Target: an electron affinity of 3.390 eV, within 0.060 eV, among 12 films with (110) faces. Candidates were calculated one by one with PBEsol+D3 in GPAW. Relaxation of the structures had been done with PBEsol ahead of these runs. For each candidate, the band gap from earlier calculations is as follows:

```json
[
  {"candidate": "GaN(110)", "crystal structure": "zinc blende", "film": "7.9 Å", "band gap (eV)": 1.611},
  {"candidate": "BPC2(110)", "crystal structure": "–", "film": "11 Å, B at the surface", "band gap (eV)": 0.372},
  {"candidate": "SiC(110)", "crystal structure": "zinc blende", "film": "12.3 Å, H-capped", "band gap (eV)": 1.732},
  {"candidate": "GaSb(110)", "crystal structure": "zinc blende", "film": "17.3 Å", "band gap (eV)": 0.407},
  {"candidate": "MgSe(110)", "crystal structure": "zinc blende", "film": "6.3 Å", "band gap (eV)": 2.615},
  {"candidate": "BAs(110)", "crystal structure": "zinc blende", "film": "10.1 Å", "band gap (eV)": 0.391},
  {"candidate": "In2SbAs(110)", "crystal structure": "–", "film": "9 Å, As at the surface", "band gap (eV)": 0.643},
  {"candidate": "ZnSnP2(110)", "crystal structure": "I-42d", "film": "4.0 Å", "band gap (eV)": 1.113},
  {"candidate": "ZnS(110)", "crystal structure": "zinc blende", "film": "7.6 Å", "band gap (eV)": 2.462},
  {"candidate": "Na2ZnGeO4(110)", "crystal structure": "C222_1", "film": "10.9 Å", "band gap (eV)": 2.679},
  {"candidate": "BP(110)", "crystal structure": "zinc blende", "film": "16.0 Å", "band gap (eV)": 0.276},
  {"candidate": "InSb(110)", "crystal structure": "–", "film": "9 Å, Sb at the surface", "band gap (eV)": 0.703}
]
```

Among earlier results for films with (110) faces, those with a larger band gap mostly have a smaller electron affinity, which guides the choice here.

The search starts with In2SbAs(110), giving 4.097 eV.

The value is too high, so the next candidate, GaN(110), has a larger band gap (1.611 eV). It yields 4.213 eV.

The result for GaN(110) moved away from the target, against the rule of thumb, so the band gap is not all that counts. The search continues. To bring the value down, the search moved to a larger band gap: Na2ZnGeO4(110), with 2.679 eV, gave 2.817 eV.

A straight line through the last two results puts the target at a band gap of about 2.241 eV. Of those left, ZnS(110) comes nearest (2.462 eV), and it gives 3.603 eV.

Linearly, the target should lie at a band gap of about 2.521 eV. The nearest remaining crystal is MgSe(110) (2.615 eV), which gives 3.422 eV.

So this is the one, and the search is complete after five runs.